Locating the biaxial strain in the (001) plane at which Si3GeC2 (Cm) attains a given volume per atom

Using PBEsol in GPAW 26.7.0, we determined the biaxial strain in the (001) plane required for the volume per atom of Si3GeC2 (Cm) to equal 13.447 Å³ within 0.020 Å³. Runs are available at -0.75, 0, +0.75 and +1.5 % and at no other settings.

An initial calculation at 0 % returned 13.205 Å³.

The current result was too low, and given that stretching a crystal usually gives it more volume, the appropriate next setting was +1.5 %. This run returned 13.450 Å³. With this value inside the tolerance, the search was concluded.